The task is to find the strain along [100] under uniaxial stress that brings the minimum optical phonon frequency of YSc2N3 (Immm) to 156.6 cm⁻¹ within 2.0 cm⁻¹. To this end, calculations were performed with r2SCAN in VASP. The available settings are limited to -0.5, 0, +0.5 and +1 %, and calculations at intermediate values are not possible.

The initial run was made at −0.5 % and produced 170.6 cm⁻¹. The first run used the setting at one end of the range, and its value came out too high. That leaves only the settings on one side, so 0 % is tried next. It gives 161.5 cm⁻¹. A straight line through the last two runs reaches the target at about +0.27 %. The nearest available setting is +0.5 %, which gave 151.3 cm⁻¹. The available settings do not permit a result within the tolerance. The results for 0 % and +0.5 %, which are adjacent, bracket the target of 156.6 cm⁻¹ without either falling inside the tolerance. The setting 0 % comes nearest, with 161.5 cm⁻¹, and linear interpolation gives an estimate of about +0.24 % for the target.